Goal: find the biaxial strain in the (010) plane that gives Zn2Al3InO8 (Cm) a band gap of 2.868 eV, to within 0.010 eV. Method: r2SCAN in the unnamed plane-wave code. The structures used here come from an earlier relaxation with PBE. The available settings are -4.5, -3, -1.5 and 0 %. No other values can be run.

The first run is at 0 %. It gives 2.639 eV. As the first run was made at an end of the range and fell short, there is just one direction left to explore. Trying −1.5 % gives 2.724 eV. Draw a straight line through the last two points. It hits the target near −4.0 %. The next run is at −4.5 % and gives 2.871 eV. That is close enough to 2.868 eV. We stop here.